Which biaxial strain in the (001) plane brings the minimum direct gap of Sr2HfTiO6 (Amm2) to 2.88 eV, give or take 0.01 eV? Runs with vdW-DF-cx in SIESTA 5.4.2 settle it. The atomic positions and cell shapes were taken from r2SCAN relaxations done beforehand. The available runs cover -0.75, 0, +0.75 and +1.5 % and nothing in between.

The first run, at +1.5 %, gives 2.79 eV. The search began at one boundary of the settings, where the value proved too low. Moving to the only side left, it tries 0 % and finds 2.88 eV. This lies close enough to the target to end the search.